The question here is at which strain along [1-100] under uniaxial stress the minimum direct gap of GaIn3Se4 (P3m1) reaches 0.766 eV, to within 0.010 eV. We answer it with r2SCAN+D4 calculations in VASP 6.6.1. The structures themselves come from an earlier relaxation with PBE+D3(BJ), not from the method used for the properties. The available settings are -0.75, 0, +0.75 and +1.5 %. Any answer therefore has to be one of these values.

We begin at +1.5 % and obtain 0.627 eV. With the starting setting at one extreme and its result too low, the remaining options all lay in one direction. Following that direction, +0.75 % was run next and gave 0.683 eV.

We moved in the right direction but stopped short of the target. Going on to 0 % gives 0.735 eV. A linear estimate from the last two runs puts the target at roughly −0.45 %. The nearest setting available is −0.75 %, and the run there yields 0.787 eV. Here the search stops without success. Settings −0.75 % and 0 % sit next to each other, and their results fall on either side of 0.766 eV, but neither is close enough. The nearer one is −0.75 %, which gave 0.787 eV. Drawing a straight line between the two results puts the target at roughly −0.45 %.